The question is which of 12 crystals that contain nitrogen has a band gap of 2.418 eV, within 0.090 eV. We calculate the band gap for one candidate at a time, with PBEsol in GPAW 26.7.0. We took the crystal structures from an earlier relaxation with PBE.

For every candidate, the mean atomic mass is known beforehand. It is given in the following table.

```
candidate,mean atomic mass (u)
HfW2CN2 (I4/mmm),97.70
TiSi2GeN4O2 (P1),26.47
Al2InN3 (Immm),35.13
Be2GaN2Cl (P-6m2),25.20
Si2Ge3SnN8 (Pm),36.06
Sc2Al3GaN6 (C2/m),27.05
NbCr2WN2 (P4mm),68.13
NbCrN2 (P-6m2),43.23
Zr2HfCN2 (C2/c),66.83
AlGaIn2N4 (Fmm2),47.80
Sc2InN3 (P-3m1),41.13
YAl4N5 (I4/m),26.69
```

Among crystals that contain nitrogen, a higher mean atomic mass mostly goes with a smaller band gap, as earlier results show. We use this to choose which candidate to calculate.

The first calculation, for Si2Ge3SnN8, gives 1.988 eV. That is too low, so a crystal with a lower mean atomic mass is next: YAl4N5, with a mean atomic mass of 26.69 u. It gives 2.372 eV. This value matches the target of 2.418 eV, so the crystal is the one sought, and we stop here.